The aim here is to find the share of Zn replaced by Mg at which the lattice parameter c of ZnS (wurtzite) comes to 6.34 Å, within 0.01 Å. Each step is a PET-OMat-S calculation run in UPET. Calculations are available only at 0, 16.7, 50, 83.3 and 100 %, so the answer has to be one of these settings.

The first run, at 50 %, gives 6.40 Å.

We are above the target, but one result is not enough to fix the direction. A run at 83.3 % gives 6.46 Å.

A linear estimate based on the last two results gives about 17 %. The closest setting available is 16.7 %, and there the result is 6.34 Å.

We have thus reached 6.34 Å within the tolerance, and the search finishes here.